# Adjustment of the biaxial strain in the (001) plane for a chosen density of Al2CoNi (P4/mmm)

At what biaxial strain in the (001) plane does the density of Al2CoNi (P4/mmm) come to 6.131 g/cm³, within 0.006 g/cm³? Calculations with PBEsol in VASP 6.6.1 provide the answer. I could run the calculations only at the following settings: 0, +1, +2 and +3 %.

At 0 %, the first calculation yielded 6.194 g/cm³.

The last result was too high, and because stretching a crystal usually lowers its density, the following run used +1 %. It returned 6.155 g/cm³.

A linear estimate from the last two results puts the target near +1.6 %. I used the closest available setting, +2 %, which gave 6.128 g/cm³.

This is within the tolerance, so the search ended there after three runs.